## Looking for the right maximum zone-centre phonon frequency without LO shift among crystals that contain aluminium

Which of 10 crystals that contain aluminium has a maximum zone-centre phonon frequency without LO shift of 451 cm⁻¹, within 40 cm⁻¹? Calculations with PET-MAD-S 1.6+D3(BJ) in UPET, one candidate at a time, can find out. Previous calculations supply the volume per atom for all of the candidates, collected here.

| candidate | volume per atom (Å³) |
|---|---|
| AlCuSeS (Cc) | 19.550 |
| Al2O3 (R3m) | 8.981 |
| Al3SbAs2 (Imm2) | 24.598 |
| Al6SbAsP4 (Pm) | 21.918 |
| AlH3 (R-3c) | 8.207 |
| AlAuF4 (Cmmm) | 13.559 |
| Al2PN (P3m1) | 14.717 |
| AlGa2B3N6 (Amm2) | 11.790 |
| Al5AsN4 (I-4) | 12.200 |
| BeAl2P2S (P-6m2) | 18.368 |

A useful pattern holds for crystals that contain aluminium in earlier results: a larger volume per atom mostly comes with a lower maximum zone-centre phonon frequency without LO shift.

Starting with Al2O3, the calculation gives 875 cm⁻¹. Above the target, then. Next in line is Al5AsN4, chosen for its larger volume per atom of 12.200 Å³, and it gives 674 cm⁻¹. Joining the last two results with a straight line points to a volume per atom of roughly 15.771 Å³. That makes Al2PN, with 14.717 Å³, the next choice. It returns 772 cm⁻¹. The result for Al2PN moved away from the target, against the rule of thumb, so volume per atom is not all that counts. The search goes on. Since the value is above the target, AlCuSeS follows, its volume per atom of 19.550 Å³ being larger. It returns 432 cm⁻¹. This is the crystal the search was looking for, found after four runs.